Which of 11 crystals of space group I4/mmm that contain palladium has a basal-plane product of resistivity and mean free path of 7.1 ×10⁻¹⁶ Ω m², within 0.5 ×10⁻¹⁶ Ω m²? We calculated the basal-plane product of resistivity and mean free path for one candidate at a time with r2SCAN in the unnamed plane-wave code. Previous calculations provide the volume per atom for every candidate, listed below.

```
candidate,volume per atom (Å³)
Pd3Pt,14.98
Pd3Sn,16.01
NbPd2,15.90
InPd3,15.99
Hf2Pd,19.27
CuPd3,14.15
CaPd2P2,16.66
CaPd2Si2,17.37
PdPt2,15.13
AuPd3,15.55
MgPd3,15.24
```

Earlier results for crystals of space group I4/mmm that contain palladium suggest that the basal-plane product of resistivity and mean free path is mostly larger where the volume per atom is larger, and the search uses this as a guide.

Starting with AuPd3, we obtain 7.9 ×10⁻¹⁶ Ω m².

The result is above the target, so we moved to MgPd3, whose volume per atom is smaller at 15.24 Å³. It gives 16.2 ×10⁻¹⁶ Ω m².

With MgPd3 the result drifted away from the target, against expectation from the volume per atom. So the volume per atom is not all that counts, and we went on. Since the value is above the target, a crystal with a smaller volume per atom is chosen next. This is CuPd3, at 14.15 Å³, and it gives 7.0 ×10⁻¹⁶ Ω m².

That identifies the crystal sought, and no further candidates are needed.